This section records a search among 11 crystals of space group I-4m2 for one with a density of states near the Fermi level of 0.237 states/eV per atom, with a tolerance of 0.010 states/eV per atom. Candidates are calculated one after another with PBEsol using ABINIT.

Previous calculations give the volume per atom for each of the candidates. These values are set out in the table that follows.

```json
[
  {"candidate": "In2BSb3", "volume per atom (Å³)": 28.349},
  {"candidate": "GaSb2AsP2", "volume per atom (Å³)": 25.532},
  {"candidate": "AlSb2P3", "volume per atom (Å³)": 24.808},
  {"candidate": "InSi", "volume per atom (Å³)": 20.628},
  {"candidate": "ZrTiSe4", "volume per atom (Å³)": 23.504},
  {"candidate": "Al2InSbN2", "volume per atom (Å³)": 16.950},
  {"candidate": "NbNiRuSi2", "volume per atom (Å³)": 13.650},
  {"candidate": "Al2InAsN2", "volume per atom (Å³)": 15.608},
  {"candidate": "AlB2Sb2P", "volume per atom (Å³)": 18.555},
  {"candidate": "SiPb", "volume per atom (Å³)": 23.483},
  {"candidate": "ZrNiRuSi2", "volume per atom (Å³)": 14.280}
]
```

Earlier results for crystals of space group I-4m2 show that those with a larger volume per atom mostly have a lower density of states near the Fermi level. This trend, which holds for crystals of space group I-4m2, guides the choice of candidates. The search starts with Al2InSbN2, which gives 0.357 states/eV per atom. Since the result exceeds the target, InSi is chosen next for its larger volume per atom of 20.628 Å³. Its value is 0.475 states/eV per atom. With InSi the result moves the wrong way, so the volume per atom is only a rough guide. The search continues from here. Since the result exceeds the target, In2BSb3 is chosen next for its larger volume per atom of 28.349 Å³. Its value is 0.146 states/eV per atom. On a straight line through the two latest results, the target corresponds to a volume per atom of about 26.213 Å³. Among the remaining candidates GaSb2AsP2 is nearest, with 25.532 Å³. Its value is 0.241 states/eV per atom. Being within the tolerance, this crystal satisfies the search, and no further candidates are examined.